**Finding the pressure that gives SrMnSn (P4/nmm) the wanted mean nearest-neighbour distance**

Using CHGNet 0.3.0 in the chgnet package, we search for the pressure that gives SrMnSn (P4/nmm) a mean nearest-neighbour distance of 2.9712 Å, within 0.0020 Å. Calculations were possible only at 0, 0.5, 1, 1.5 and 2 GPa.

Starting with 0 GPa, we get 3.0146 Å.

The value so far is too high. Since pressure usually brings the atoms closer together, the next setting should lie on the side that corrects this, so we try 0.5 GPa, which gives 2.9975 Å.

The straight line through the last two points meets the target at roughly 1.27 GPa. At 1.5 GPa, the closest available setting, the result is 2.9812 Å.

A straight line through the last two runs reaches the target at about 2.11 GPa. The nearest available setting is 2 GPa, which gives 2.9701 Å.

Since the result now agrees with the target within the tolerance, no further runs are needed.